Among 9 crystals of space group I422, one with a Debye temperature of 300.62 K (tolerance 7.00 K) is wanted. Candidates are calculated singly with PET-OMat-S in UPET 0.3.1.

Known values of mean nearest-neighbour distance from earlier calculations are collected here for all candidates.

| candidate | mean nearest-neighbour distance (Å) |
|---|---|
| MnFeGe4 | 2.54 |
| In4CuPd | 2.83 |
| PtRhPb4 | 2.98 |
| Ta4NiPt | 2.63 |
| NiRhPb4 | 2.92 |
| ZnAl4Pd | 2.63 |
| Ga4CuIr | 2.62 |
| In4NiCu | 2.76 |
| HgPdPb4 | 3.08 |

Previous results for crystals of space group I422 show mean nearest-neighbour distance and Debye temperature moving in opposite directions in most cases, with a larger mean nearest-neighbour distance usually paired with a lower Debye temperature. This guides the selection. First, HgPdPb4 is calculated, giving a Debye temperature of 115.49 K. That is too low, so a crystal with a smaller mean nearest-neighbour distance comes next: Ta4NiPt, with a mean nearest-neighbour distance of 2.63 Å. It gives 303.55 K. The search therefore ends here, with this crystal as the one sought.